## Screening films with (010) faces that contain selenium for a target electron affinity

We want to find, among 10 films with (010) faces that contain selenium, one whose electron affinity is 4.303 eV to within 0.050 eV. Each candidate is calculated in turn with LDA in GPAW 26.7.0. The geometries were taken from an earlier relaxation with PBEsol.

The table below collects the band gap for every candidate, taken from earlier calculations.

| candidate | crystal structure | film | band gap (eV) |
|---|---|---|---|
| Bi2Sb2Te3Se3(010) | C2/m | 4.2 Å | 1.2 |
| CsInSe3(010) | P2_1/c | 11.8 Å | 1.5 |
| Bi2Se3(010) | Pnma | 8.2 Å | 1.1 |
| Sn2Pb3Te3Se2(010) | Imm2 | 12.5 Å | 0.6 |
| Ge5Te2Se2S(010) | Cm | 4.0 Å | 0.9 |
| Bi3SbTe4Se2(010) | Cm | 8.6 Å | 0.4 |
| Sb4Te3Se3(010) | C2/m | 4.1 Å | 1.2 |
| ZnBe2CdTe3Se(010) | Cm | 4.1 Å | 2.8 |
| Ga2HgSe2(010) | C2/m | 3.7 Å | 1.2 |
| CsGaSe3(010) | P2_1/c | 19.2 Å | 1.7 |

The choice is guided by a pattern seen in earlier results for films with (010) faces that contain selenium: a larger band gap mostly comes with a smaller electron affinity.

A first calculation for Ga2HgSe2(010) gives an electron affinity of 3.877 eV. Below target. A candidate with a smaller band gap is taken: Sn2Pb3Te3Se2(010), band gap = 0.6 eV, giving 3.729 eV. Contrary to the rule of thumb, Sn2Pb3Te3Se2(010) takes us further from the target, which shows that the band gap alone does not decide the outcome. We carry on from here. Because the result is too low, we choose Bi3SbTe4Se2(010) next, whose band gap of 0.4 eV is smaller. Its value is 4.303 eV. This crystal meets the tolerance, and the search closes after three runs.